The aim is to find, among 16 films that contain cadmium, one with an ionisation energy of 5.02 eV, within 0.10 eV. Candidates are calculated one by one with PBE in Quantum ESPRESSO.

The band gap of each candidate is known from previous calculations:

```
candidate,crystal structure,film,band gap (eV)
Cd2P3Cl(001),C2/c,3.8 Å,1.607
Cd2TeSe(11-20),P3m1,4.5 Å,2.144
CdSiO3(100),C2/m,20.2 Å,2.052
SrCd2Sb2(11-20),P-3m1,7.2 Å,0.365
HfAl2CdO6(11-20),P-3m1,5.1 Å,2.419
CaCdF4(101),P4/mmm,9.5 Å,4.144
CdSnTe3(11-20),R3m,4.4 Å,1.081
Cd2Si2SbAs3(11-20),–,"8 Å, Sb at the surface",0.256
Cd5Se2S3(11-20),R3m,4.3 Å,1.987
ZnCdHgS3(11-20),P3m1,4.1 Å,1.891
Zn2CdS3(100),I-4m2,7.9 Å,1.960
CdSb(001),Pbca,13.1 Å,0.440
Cd3Se2S(100),Imm2,4.3 Å,1.933
MgCd4Te5(100),Imm2,4.7 Å,2.082
Li2ZnCdP2(11-20),R3m,4.2 Å,1.411
MgZnCdO3(11-20),P3m1,4.7 Å,1.116
```

Trend from earlier results, limited to films that contain cadmium: larger band gap, mostly higher ionisation energy. Candidates are picked accordingly.

1. The first candidate is HfAl2CdO6(11-20), with a calculated ionisation energy of 5.68 eV.
2. The value is above the target, so ZnCdHgS3(11-20) comes next. Its band gap, 1.891 eV, is smaller, and its result is 5.93 eV.
3. The result for ZnCdHgS3(11-20) lies further from the target, although the band gap suggested otherwise. The search continues with this in mind. Since the value is above the target, a candidate with a smaller band gap follows: MgZnCdO3(11-20), at 1.116 eV. Result: 5.38 eV.
4. The straight line through the last two results reaches the target at a band gap of about 0.609 eV, and CdSb(001) (0.440 eV) is closest among those left. It gives 4.43 eV.
5. Joining the last two results by a straight line, the target corresponds to a band gap near 0.860 eV. Next is CdSnTe3(11-20), at 1.081 eV, giving 5.03 eV.

This crystal meets the criterion, so no further candidates are checked.